Finding the share of Br replaced by Cl that gives AgBr (zinc blende) a target band gap

Target: a band gap of 1.53 eV for AgBr (zinc blende), within 0.01 eV. Setting varied: share of Br replaced by Cl. Each run is calculated with r2SCAN in VASP 6.6.1. The workflow accepts 0, 25, 50, 75 and 100 % as settings and no others.

Starting at 75 %, the run returns 1.56 eV. The value is above the target, and the direction is not yet known. A second run is made at 50 %, giving 1.53 eV. The result matches the target 1.53 eV within the tolerance, so no further runs are needed.